We look for a shear modulus of 24.7 GPa, within 1.0 GPa, among 11 crystals that contain magnesium. Each candidate is calculated separately. The method is MACE-MPA-0, the program MACE 0.3.16. For each candidate, earlier calculations provide the formation energy. The following table collects them.

```
candidate	structure	formation energy (eV/atom)
Sr2MgOsO6	Fm-3m	-2.3756
Mg2Sc6N	Fm-3m	-0.4399
MgSnSeC	R3m	0.2777
Mg2SiSn2O8	C2/m	-2.2241
LaMg	CsCl type	-0.1169
Mg2InAgS4	I-42m	-0.9308
Mg3CdCu4O8	Pm	-1.4089
Mg3Sn3Se2S4	P2/m	-0.7757
Mg4Ta2S9	P-3c1	-1.1146
Mg2ZnCdO4	P-4m2	-2.0467
KMgBO3	P6_3/mmc	-2.4994
```

For crystals that contain magnesium, earlier results link formation energy and shear modulus. Where the formation energy is higher, the shear modulus is mostly lower. This helps us pick candidates. The search begins with Mg2ZnCdO4, which gives 35.4 GPa. This is too high. So we pick a crystal with a higher formation energy: Mg3CdCu4O8, with -1.4089 eV/atom. It gives 24.2 GPa. It is within the tolerance, so the search ends with this crystal.